For NiPtRu2 (P4/mmm), I searched for the strain along [100] under uniaxial stress that gives a Fermi velocity of 2.956 ×10⁵ m/s within 0.004 ×10⁵ m/s, using PBE in CP2K. Only -2.4, -1.2, 0, +1.2 and +2.4 % can be run, and nothing in between.

Starting at 0 % gives 2.922 ×10⁵ m/s.

That is too low, and one run does not show which direction helps, so I ran -2.4 % as well: 2.842 ×10⁵ m/s.

A straight line through the last two runs hits the target at about +1.0 %. The nearest available setting is +1.2 %, which gives 2.947 ×10⁵ m/s.

The change was in the right direction but too small. A run at +2.4 % gives 2.968 ×10⁵ m/s.

The search ends without a setting inside the tolerance. 2.956 ×10⁵ m/s lies between the results of the neighbouring settings +1.2 % and +2.4 %. Of the two, +1.2 % is closer, with 2.947 ×10⁵ m/s. Drawing a straight line between both results gives about +1.7 % at the target.

Each run mentioned above is listed below, in the order it was performed.

```
strain (%)  mean Fermi velocity (×10⁵ m/s)
0                                    2.922
-2.4                                 2.842
1.2                                  2.947
2.4                                  2.968
```